Task: find the biaxial strain in the (001) plane at which the Fermi velocity of TiN (rock salt) reaches 7.10 ×10⁵ m/s, within 0.01 ×10⁵ m/s. Each run calculates the Fermi velocity with PBEsol in Elk 10.4.9. Runs are possible only at -0.75, 0, +0.75 and +1.5 %.

At 0 %, the first calculation gives 7.30 ×10⁵ m/s. The result lies above the target, and a single run gives no direction. The run at +1.5 % gives 7.10 ×10⁵ m/s. The result lies within the tolerance of the target, and the search stops after two runs.